The pressure is sought at which YAs (rock salt) has a density of 5.61 g/cm³, with a tolerance of 0.02 g/cm³. Calculations with PBE in GPAW decide the question. The set of permitted settings is restricted to 0, 1.5, 3 and 4.5 GPa.

The first run, at 0 GPa, gives 5.52 g/cm³.

The current result is too low, and pressure raises the density. The search therefore moves to 3 GPa. Result: 5.72 g/cm³.

A straight line through the last two runs reaches the target at about 1.4 GPa. The nearest available setting is 1.5 GPa, which gives 5.62 g/cm³.

The deviation from 5.61 g/cm³ is within the tolerance. The search is complete after three runs.